A target mean nearest-neighbour distance of 2.0081 Å, with a tolerance of 0.0020 Å, is set for HfB2 (P6/mmm). The required thickness of a film with (10-11) faces is located by calculations with PET-OMat-S in UPET. Only the settings 6.4, 10.6, 14.9 and 19.2 Å are available for runs.

A value of 1.9886 Å results from the initial run at 6.4 Å. 14.9 Å was chosen next and gave 2.0182 Å. It was selected because the first run, made at an extreme setting, gave a value that was too low, which leaves only the settings on one side.

A run at 10.6 Å follows, as the target lies between the results at 6.4 Å and 14.9 Å. The value obtained is 2.0069 Å. The tolerance is met, and the search is concluded after three runs.

A complete list of the runs, in the order in which they were carried out, is given below.

| thickness (Å) | mean nearest-neighbour distance (Å) |
|---|---|
| 6.4 | 1.9886 |
| 14.9 | 2.0182 |
| 10.6 | 2.0069 |